The band gap of MgGeN2 (Pna2_1) should reach 4.908 eV, within 0.060 eV. The share of Ge replaced by Si needed for this is found by mBJ calculations in VASP. The underlying structures come from a prior relaxation with PBEsol. Runs can be made at 0, 25, 50, 75 and 100 % and at no other settings.

The run at 100 % comes first and gives 5.489 eV. With the value of the first run too high at the extreme setting, the search can proceed in one direction only. It continues with 75 %, giving 5.140 eV. A straight line through the two latest results meets the target near 58 %, so 50 % is run next. It gives 4.902 eV. This lies within the tolerance, and the search is complete.